### Finding a target formation energy among crystals of space group P3_121

This page records a search among 11 crystals of space group P3_121 for a formation energy of −2.201 eV/atom, within 0.080 eV/atom. Each candidate is calculated in turn with PBE+U in VASP.

For reference, volume per atom is listed below for all candidates, taken from calculations made earlier.

```
candidate,volume per atom (Å³)
Li2EuSiO4,11.67
CrSnBO5,13.29
MnBPO5,10.25
CaVAlO5,14.35
EuCu2GeS4,21.10
GdSiBO5,10.99
EuCu2GeSe4,24.74
MnBSbO5,12.09
SrLi2CrO4,12.45
SrVBO5,13.34
VGaO4,17.17
```

For crystals of space group P3_121, earlier results indicate that the formation energy is mostly higher when the volume per atom is larger. This trend was applied when selecting candidates.

EuCu2GeS4 is calculated first, and its formation energy comes out as −1.036 eV/atom.

The result is above the target. CaVAlO5, whose volume per atom is smaller (14.35 Å³), is calculated next, and −2.970 eV/atom is obtained.

The linear estimate from the last two results is a volume per atom of about 17.03 Å³. The remaining candidate nearest to that is VGaO4, at 17.17 Å³, and it gave −2.305 eV/atom.

Search outcome: no match. According to the guiding rule and the values computed so far, the wanted crystal should have a volume per atom in the range 17.17 Å³ to 21.10 Å³. No candidate left untested falls within this range. The closest value, −2.305 eV/atom, was given by VGaO4.